# Selecting from crystals of three elements by effective hole mass

Goal: among 10 crystals of three elements, a crystal with an effective hole mass of 0.174 mₑ (within 0.030 mₑ). Each candidate was run singly with mBJ in VASP. The crystal structures had been relaxed with r2SCAN before these calculations.

The minimum direct gap of each candidate was already known from earlier calculations:

```
candidate   structure  minimum direct gap (eV)
InAg7O4          R-3m                     1.05
Mg4TeSe3         P3m1                     2.89
CdGeAs2         I-42d                     0.57
AlBN2            P3m1                     5.55
InAlSb2           R3m                     1.00
Si7PbC8         F-43m                     2.15
NbVO5              Cm                     2.74
In3As2P        Cmc2_1                     0.93
Zn3Te2S        Cmc2_1                     2.79
YAgSe2     P2_12_12_1                     1.74
```

The next candidate was chosen using earlier results for crystals of three elements, in which a larger minimum direct gap mostly came with a larger effective hole mass.

1. Started with YAgSe2, which gave 0.632 mₑ.
2. Too high, so a crystal with a smaller minimum direct gap was taken next: In3As2P (minimum direct gap 0.93 eV). It gave 0.187 mₑ.

That matched the target of 0.174 mₑ within the tolerance, and the search among crystals stopped here.